The question is which biaxial strain in the (110) plane gives B2AsN (P-4m2) a density of 4.78 g/cm³, within 0.01 g/cm³. It is answered by calculations with rSCAN, carried out in VASP 6.6.1. Calculations are available only at the following settings: -1, -0.5, 0, +0.5 and +1 %.

The search begins at 0 %, which gives 4.81 g/cm³. The next run uses +1 % and gives 4.74 g/cm³. This choice follows from the value so far being too high, since stretching a crystal usually lowers its density.

The last two runs, joined by a straight line, point to about +0.43 %. The nearest setting that can be used is +0.5 %, giving 4.78 g/cm³. This value is acceptable, being within the tolerance, and the search concludes with three runs in all.